## Searching crystals of space group Pm-3 for a target degree of spin polarisation near the Fermi level

Goal of this workflow: among 8 crystals of space group Pm-3, find one whose degree of spin polarisation near the Fermi level is within 0.60 % of 14.31 %. The candidates are calculated one at a time in GPAW at the PBEsol level. The following table gives the mean atomic mass of each candidate, known before the search starts.

```
candidate  mean atomic mass (u)
V6GaGe                    56.00
CoPtMo6                  103.71
V6AlGe                    50.66
CoNiMo6                   86.67
V6NiSi                    49.05
CoAgMo6                   92.81
V6NiGe                    54.62
CoRhMo6                   92.19
```

Previous results for crystals of space group Pm-3 show degree of spin polarisation near the Fermi level mostly increasing with mean atomic mass, so the candidates are chosen with that in mind.

To begin, we calculate CoAgMo6 and obtain 21.25 %. We need to come down, so we try V6NiGe, whose mean atomic mass of 54.62 u is lower. The calculation gives 6.25 %. That is too low, so we move to a crystal with a higher mean atomic mass: CoRhMo6, at 92.19 u. It gives 14.18 %. This crystal meets the target within the tolerance. The search took three runs in total.